# Solution sheet: biaxial strain in the (0001) plane and the volume per atom of ScFeBi2O6 (R3)

The target is a volume per atom of 12.706 Å³ for ScFeBi2O6 (R3), within 0.030 Å³. The setting to vary is the biaxial strain in the (0001) plane. Each run uses PBEsol in VASP. The choice of setting is limited to -2.4, -1.2, 0, +1.2 and +2.4 %.

We begin at 0 % and get 12.937 Å³.

At this point the value is too high. The next setting follows from a known fact: stretching a crystal usually gives it more volume. So we take −1.2 %. This gives 12.771 Å³.

The last step went the right way, but not far enough. The next run is at −2.4 %, further on. It gives 12.617 Å³.

No available setting hits 12.706 Å³. It lies between the results for −2.4 % and −1.2 %, and both are outside the tolerance. The best is −1.2 %, with 12.771 Å³. A straight line between the two results gives about −1.7 %.